Which of 13 crystals that contain rhenium has an elastic constant C12 of 158 GPa, within 10 GPa? We calculate the elastic constant C12 with SevenNet-0 in SevenNet 0.13.0, one candidate at a time. For each candidate, the mean nearest-neighbour distance is known from earlier calculations, as shown in the table.

| candidate | structure | mean nearest-neighbour distance (Å) |
|---|---|---|
| Co2ReSi | Heusler | 2.48 |
| ReMo3 | Pm-3n | 2.59 |
| Li2IrReO6 | R3 | 1.95 |
| Fe8ReW3 | P3m1 | 2.44 |
| ReMoO6 | P4mm | 1.82 |
| RePbF6 | R-3m | 2.07 |
| BaReF6 | R-3m | 2.09 |
| Ba2TlReO6 | Fm-3m | 2.22 |
| TiReGe | P-62m | 2.58 |
| HgReO3 | cubic perovskite | 2.14 |
| Fe2ReSi | Heusler | 2.47 |
| CoRe2B2 | P4/mbm | 2.12 |
| SrReF6 | R-3m | 2.07 |

For crystals that contain rhenium, a larger mean nearest-neighbour distance mostly goes with a higher elastic constant C12, according to earlier results. This helps us decide which candidate to try.

1. We start with CoRe2B2. Its elastic constant C12 is 263 GPa.
2. Too high. Next is ReMoO6, whose mean nearest-neighbour distance is smaller, at 1.82 Å. Its result is 164 GPa.

We are within the tolerance now, so the search stops here with this crystal after two runs.